This search seeks the biaxial strain in the (0001) plane for which the band gap of WMoTe4 (P-6m2) equals 0.272 eV within 0.020 eV. All runs are rev-vdW-DF2 calculations in Quantum ESPRESSO 7.5. Only the settings 0, +1.5, +3 and +4.5 % are available for calculation.

A first calculation at 0 % gives 0.693 eV.
At the starting setting, which lies at one end of the range, the value came out too high. All remaining candidates lie on one side of this setting. Of these, +3 % was run next. Its result is 0.448 eV.
Drawing a straight line through the last two runs gives about +5.2 %. At +4.5 %, the nearest available setting, the result is 0.258 eV.
The target is met within the tolerance. The search ends with this run.